### Screening of crystals that contain cadmium for a specified Debye temperature

The aim was to find, among 11 crystals that contain cadmium, a crystal whose Debye temperature equals 207.45 K to within 8.00 K. Each candidate was calculated in turn using MACE-MPA-0+D3(BJ) in MACE. Prior calculations have established the mean nearest-neighbour distance of all the candidates, and we summarise them as follows.

```
candidate      structure  mean nearest-neighbour distance (Å)
MgZnCdSe3           P3m1                                 2.53
MgCd2Te2Se            Cm                                 2.67
Zn2Cd2GePbO8        Pmm2                                 2.02
CdTe2               Pa-3                                 2.84
Zn5CdSe2S4          P3m1                                 2.36
Mg2ZnCdSe2S2        C2/m                                 2.61
Mg2Zn3CdO6            Cm                                 1.99
Zn2Cd2Te3Se         Fmm2                                 2.60
CaMg2ZnCd2Se6         Cm                                 2.57
Zn2Cd4SeS5          P3m1                                 2.45
ZnIn4CdO8          F-43m                                 2.14
```

In previous work on crystals that contain cadmium, crystals with a larger mean nearest-neighbour distance were found for the most part to have a lower Debye temperature. This observation informed the order in which candidates were examined. The initial candidate was MgCd2Te2Se, whose Debye temperature came out at 165.51 K. To raise the value, a candidate with a smaller mean nearest-neighbour distance was selected. MgZnCdSe3, with 2.53 Å, gave 209.98 K. As the value lies within the tolerance, this is the crystal sought, found after two runs.